Si3Ge2 (C2/m): adjusting biaxial strain in the (001) plane to reach a wanted in-plane stress

For Si3Ge2 (C2/m), we look for the biaxial strain in the (001) plane that brings the in-plane stress to 2.15 GPa, allowing a tolerance of 0.30 GPa. Each run is a calculation with PET-MAD-S 1.6 in UPET 0.3.1. We should keep in mind that runs can only be made at the following settings: -2, -1, +1 and +2 %.

The first calculation is done at +1 %. It gives 1.52 GPa. The value so far is too low. Since more stretching needs more tensile stress, the next setting should lie on the side this indicates, and so we take +2 %, which gives 2.94 GPa. Here the search ends without a match. The settings +1 % and +2 % are neighbours, and the target of 2.15 GPa falls between their results, but neither result lies within the tolerance. The closer of the two is +1 %, at 1.52 GPa. A straight line between the two results would reach the target at about +1.4 %.